This search went through 17 crystals of space group R3m to find one with a Debye temperature of 205.7 K, within 10.0 K, with the Debye temperature obtained for each candidate in turn from PET-OMAD-S calculations in UPET.

The table below gives the volume per atom for each candidate, taken from calculations made earlier.

\begin{tabular}{lr}
\hline
candidate & volume per atom (Å³) \\
\hline
Ge7Pb3 & 28.075 \\
GaHgSbTe & 31.338 \\
HfVMoC2 & 11.777 \\
NbVBC & 10.345 \\
Hf3Ta2Nb2N7 & 10.840 \\
ZnCdO2 & 13.813 \\
Al5SbAs4 & 24.057 \\
Ge4Te3Se & 25.470 \\
Al4SbAs2P & 23.647 \\
Zn3CdTe3Se & 28.007 \\
InAlN2 & 12.907 \\
GaInSb2 & 31.582 \\
TiCdAs2 & 24.065 \\
Zn4Te3Se & 26.576 \\
Nb3CN & 12.472 \\
LiCSN & 20.227 \\
MgZn4Hg3S8 & 21.753 \\
\hline
\end{tabular}

For crystals of space group R3m, earlier results had shown that the volume per atom and the Debye temperature mostly moved in opposite directions, with a larger volume per atom giving a lower Debye temperature. We relied on this when choosing.

1. The search began with Ge4Te3Se. Its Debye temperature was calculated as 227.8 K.
2. The result was above the target, and we moved to a larger volume per atom with Zn4Te3Se (26.576 Å³), which gave 229.7 K.
3. Zn4Te3Se did not follow the rule of thumb, and its result ended further from the target. The volume per atom therefore did not fully decide the outcome, and we carried on. Since the value was too high, the next candidate had a larger volume per atom. This was Zn3CdTe3Se, with a volume per atom of 28.007 Å³, and it gave 209.3 K.

At 209.3 K, the result for Zn3CdTe3Se met the target of 205.7 K, and the search was complete after three runs.